This search looks for the pressure at which the minimum direct gap of Mg4Zn3O7 (R-3m) comes to 3.235 eV, to within 0.010 eV. r2SCAN calculations, run in VASP. The available settings are 0, 2, 4 and 8 GPa, and no others can be run.

Run 1: 0 GPa, result 3.105 eV. Too low on the first run, which already used an extreme setting. The search can only continue on the opposite side. 4 GPa gives 3.234 eV. Close enough to the target of 3.235 eV. Search finished.